At which strain along [1-100] under uniaxial stress does the volume per atom of MgZnCdO3 (P3m1) reach 10.93 Å³, within 0.01 Å³? Calculations with PBE+D3(BJ) in CP2K answer this. The available settings are limited to -1.5, -0.75, 0 and +1.5 %.

A first calculation at 0 % yields 10.96 Å³.

So far the value was too high. The next setting, -0.75 %, lies on the side indicated by the fact that stretching a crystal usually gives it more volume. Its result was 10.93 Å³.

This meets the target of 10.93 Å³ within the tolerance, and the search stops after two runs.